We search 16 crystals that contain aluminium for a band gap of 0.8 eV, allowing 0.1 eV. One candidate at a time is calculated with HSE06 in VASP. Table: formation energy for each candidate, taken from earlier calculations.

| candidate | structure | formation energy (eV/atom) |
|---|---|---|
| AlGa2Cd3Sb3Te3 | Cm | -0.3871 |
| Al4Sb3P | P-43m | -0.3435 |
| Al3W | I4/mmm | -0.1083 |
| Al8Ga2Sb5AsP4 | C2 | -0.3987 |
| Al3GaAg4S8 | C2 | -0.8267 |
| AlInTe2 | I4/mcm | -0.4787 |
| AlCoNO | Pmc2_1 | -1.6144 |
| AlAuS2 | R-3m | -0.8273 |
| AlGaCu2Te4 | I-4 | -0.4703 |
| Al5In3Sb4As4 | Cm | -0.1934 |
| Sr2TaAlO6 | Fm-3m | -3.2110 |
| Al2AgAsSe2 | I-4m2 | -0.7061 |
| Al5Ga3P4N4 | P1 | -0.6604 |
| AlGaTeSeS | Cc | -0.7887 |
| Mg2AlCuSe4 | I-42m | -1.1080 |
| AlAgSe2 | I-42d | -0.7764 |

Among crystals that contain aluminium, a higher formation energy mostly goes with a smaller band gap, as earlier results show. The search uses this to pick candidates. For the first candidate, AlGa2Cd3Sb3Te3, the result is 1.0 eV. Above the target: the next choice is Al4Sb3P, with a higher formation energy of -0.3435 eV/atom, giving 1.5 eV. Against the rule of thumb, Al4Sb3P moved the value away from the target. The formation energy alone does not decide the outcome. Since the result is too high, Al3W is chosen next for its higher formation energy of -0.1083 eV/atom, and it gives 0.0 eV. A straight line through the last two results puts the target at a formation energy of about -0.2337 eV/atom. Of the remaining candidates, Al5In3Sb4As4 comes nearest, at -0.1934 eV/atom, and gives 0.8 eV. This crystal is the one sought, and the search ends.